The band gap across crystals of space group P-43m and the search for a target value

The task is to find, among 9 crystals of space group P-43m, a crystal whose band gap is 1.0 eV, within 0.1 eV. Each candidate is calculated in turn with PBEsol+D3(BJ) as implemented in SIESTA 5.4.2.

As a guide, the known values of the mean atomic mass are listed below for each candidate.

| candidate | mean atomic mass (u) |
|---|---|
| Na7LiO4 | 19.32 |
| Au4SO | 139.32 |
| Mg3CdS4 | 39.20 |
| Ag4SO | 79.92 |
| MgCd3S4 | 61.22 |
| Li3SbO4 | 25.82 |
| Al3GaP4 | 34.32 |
| Na5Li3Te4 | 53.85 |
| GaAl3As4 | 56.29 |

For crystals of space group P-43m, earlier results indicate that the band gap is mostly smaller when the mean atomic mass is higher. The search makes use of this.

The search begins with MgCd3S4. Its band gap is 1.8 eV. Because this is too high, the search moves to Ag4SO, a crystal with a higher mean atomic mass of 79.92 u. Its result is 0.9 eV. With this result, the crystal sought has been found, after two runs in total.